Calculations with PBEsol in VASP determine which biaxial strain in the (100) plane brings the minimum direct gap of ZrHf3O8 (P-4m2) to 4.30 eV, within 0.01 eV. The available settings are restricted to 0, +1, +2 and +3 %.

At 0 %, the first calculation yields 4.34 eV. The first run used the outermost setting and gave a value that is too high. Only settings on one side remain, so the next run uses +2 %. It gives 4.28 eV. A straight line through the two latest results gives about +1.3 %. The nearest setting that can be used is +1 %. It gives 4.31 eV. With this result inside the tolerance of the target, the search is complete.

For reference, the runs described above are listed below in order of execution.

```
strain (%)  minimum direct gap (eV)
0                              4.34
2                              4.28
1                              4.31
```